### AlCl3 (C2/m): finding the biaxial strain in the (001) plane that gives the wanted maximum zone-centre phonon frequency without LO shift

For AlCl3 (C2/m), which biaxial strain in the (001) plane gives a maximum zone-centre phonon frequency without LO shift of 436.2 cm⁻¹? A result within 1.0 cm⁻¹ counts. We find out with PBE+D3(BJ) in Quantum ESPRESSO. Only a fixed set of settings can be run: -2, -1, 0, +1 and +2 %.

The first try is at 0 %, and it gives 443.1 cm⁻¹. The result is too high. To see which way to go, we need a second run. At +2 % we get 429.2 cm⁻¹. From the last two runs, a linear estimate puts the target at about +1.0 %. We take +1 %, the closest available. It gives 436.1 cm⁻¹. Good, that is within the tolerance. No more runs are needed.